# Computational screening of crystals that contain strontium by Debye temperature

Among 15 crystals that contain strontium, we search for one with a Debye temperature of 247.1 K within 10.0 K. Candidates are computed one by one using SevenNet-l3i5 in SevenNet 0.13.0.

Earlier calculations give the volume per atom of each candidate, as listed below.

```
candidate     structure  volume per atom (Å³)
Sr4TiRuO8          Cmmm                14.046
Sr5Ca3           I4/mmm                49.846
Sr2CaSn3O9       P4/mmm                13.746
SrGa2Ge2O8          P-3                15.757
SrMgC2O6         Pmc2_1                11.710
Sr2BiSbO6          C2/m                15.286
SrNb2PbO6        P4/mmm                13.766
Sr2Sc2As2C        P-6m2                24.971
BaSr2CdFe2O6         Cm                15.529
Sr2NF             Fd-3m                19.338
SrAl2GaAs          P3m1                24.071
BaSr2Ru3O9         Cmmm                12.914
SrCaZr2O6          Pmm2                14.865
Sr2Ti2P2OF2      I4/mmm                17.438
Sr2ScNbO6        P4/mmm                13.794
```

Within crystals that contain strontium, previous results link a larger volume per atom mostly to a lower Debye temperature. The next candidate is chosen with this in mind.

First in line is Sr2BiSbO6, with a Debye temperature of 340.7 K.

Next is SrAl2GaAs, whose volume per atom of 24.071 Å³ is larger. Its result is 223.2 K.

Since the value is too low, Sr2NF is tried next, having a smaller volume per atom of 19.338 Å³. It yields 331.6 K.

The search concluded without a match. Based on the results obtained and the rule guiding the selection, the desired crystal should have a volume per atom between 19.338 Å³ and 24.071 Å³, yet none of the remaining untried candidates falls within this range. The closest computed value, 223.2 K, was found for SrAl2GaAs.